This memo describes a search among 11 crystals that contain aluminium for a crystal whose formation energy is -0.48 eV/atom, within 0.01 eV/atom. Each candidate is calculated in turn with AM05 in ABINIT. The following table gives the mean nearest-neighbour distance of the candidates, based on earlier calculations.

| candidate | mean nearest-neighbour distance (Å) |
|---|---|
| TaAl (WC type) | 2.843 |
| Al5As2P3 (I-4m2) | 2.403 |
| TiAl (P4/mmm) | 2.797 |
| Al3AsP2 (Imm2) | 2.386 |
| TiAl (WC type) | 2.830 |
| NbAl5 (P6_322) | 2.787 |
| TiAl (R-3m) | 2.845 |
| AlW (WC type) | 2.744 |
| TiAl (CsCl type) | 2.736 |
| Al5Mo (P6_322) | 2.737 |
| NbAl (WC type) | 2.849 |

Since earlier results for crystals that contain aluminium mostly pair a larger mean nearest-neighbour distance with a higher formation energy, the mean nearest-neighbour distance of each candidate serves as a guide to its formation energy.

The search begins with TiAl (WC type). Its formation energy is -0.26 eV/atom. The result is above the target. We therefore move to a crystal with a smaller mean nearest-neighbour distance, namely TiAl (CsCl type) (2.736 Å), which gives -0.28 eV/atom. Since the value is too high, the next choice is Al5As2P3, with a smaller mean nearest-neighbour distance of 2.403 Å. The result is -0.48 eV/atom. That value is close enough to -0.48 eV/atom, so this crystal is the one sought, found after three runs.